# Finding the pressure that gives Si11Ge3 (Imm2) a target mean nearest-neighbour distance

The question is which pressure gives Si11Ge3 (Imm2) a mean nearest-neighbour distance of 2.34 Å, within 0.01 Å. Runs at several settings with PBE in CP2K 2026.2 answer it. For reference, the available settings are 0, 1.5, 3 and 6 GPa, and no others.

We begin at 0 GPa, which gives 2.39 Å. It is known that pressure usually brings the atoms closer together. With the current value too high, the next setting to try is 1.5 GPa, which yields 2.37 Å.

From the last two runs, a linear estimate gives roughly 3.8 GPa. The next run is at 3 GPa, the nearest available setting, with a result of 2.36 Å. A straight line through the last two runs reaches the target at about 6.0 GPa. The nearest available setting is 6 GPa, which gives 2.34 Å. With this, the target of 2.34 Å is reached within the tolerance, and no further runs are needed.